# Adjustment of the maximum zone-centre vibration frequency of InP (zinc blende) by variation of share of P replaced by As

The aim is to find the share of P replaced by As at which the maximum zone-centre vibration frequency of InP (zinc blende) reaches 320.65 cm⁻¹, within 3.00 cm⁻¹. This is determined by calculations with GFN1-xTB in tblite 0.8.0. The runs are restricted to the settings 0, 25, 50, 75 and 100 %.

At 25 %, the first calculation yielded 330.53 cm⁻¹. As the result lies above the target and the trend is not yet known, a second point was calculated at 0 %, with the result 331.76 cm⁻¹.

The last step went the wrong way, so the next run was placed on the other side, at 75 %. It gave 320.28 cm⁻¹. The target of 320.65 cm⁻¹ is thereby met within the tolerance, and the search was stopped. If exactly 320.65 cm⁻¹ is required, interpolation between the runs gives a setting of about 73.2 %.